# Matching a required transverse speed of sound within a set of crystals of two elements

Calculations with r2SCAN+rVV10 in the unnamed code are used to find which of 13 crystals of two elements has a transverse speed of sound of 4.133 km/s, within 0.200 km/s. They are made for one candidate at a time.

For every candidate the mean atomic mass is already known, and the table below lists it.

| candidate | structure | mean atomic mass (u) |
|---|---|---|
| TiCo | CsCl type | 53 |
| InNi | CsCl type | 87 |
| SiGe | wurtzite | 50 |
| TaB2 | P6_3/mmc | 68 |
| PbS | rock salt | 120 |
| SiGe3 | P-4m2 | 61 |
| In2O3 | R-3 | 56 |
| ScN | rock salt | 29 |
| Al2O3 | R-3c | 20 |
| Bi5Sb3 | R3m | 176 |
| Mg3Al | Cu3Au type | 25 |
| MoB2 | P6_3/mmc | 39 |
| LaPd5 | P6/mmm | 112 |

Earlier results for crystals of two elements show that those with a higher mean atomic mass mostly have a lower transverse speed of sound. This guides the choice of the next candidate.

For LaPd5, the first candidate, the calculation gives a transverse speed of sound of 2.195 km/s. This is too low, so the next candidate should have a lower mean atomic mass: SiGe3, with a mean atomic mass of 61 u. It gives 3.571 km/s. A straight line through the last two results puts the target at a mean atomic mass of about 40 u. Of the remaining candidates, MoB2 comes nearest, at 39 u, and it gives 5.753 km/s. A straight line through the last two points meets the target at a mean atomic mass of about 55 u. The nearest candidate left, In2O3 with 56 u, gives 3.076 km/s. A linear estimate from the last two results places the target near a mean atomic mass of 49 u. The closest candidate left is SiGe, with 50 u. It yields 4.009 km/s. Its result lies within the tolerance of the target, so this is the crystal sought, found after five runs.